The aim here is to find the pressure at which the volume per atom of TiTaSi2 (Pm) reaches 14.87 Å³, within 0.03 Å³. This is done with calculations using PBE in the unnamed plane-wave code. No settings other than 0, 2.5, 5 and 7.5 GPa can be used in the calculations.

The search starts at 0 GPa, where the result is 15.34 Å³. The current result is too high. From physics it is known that pressure lowers the volume per atom. Following this, the next run used 2.5 GPa and gave 15.09 Å³. A straight line through the last two runs reaches the target at about 4.7 GPa. The nearest setting available is 5 GPa, which gives 14.86 Å³. With this value inside the tolerance, the search is finished.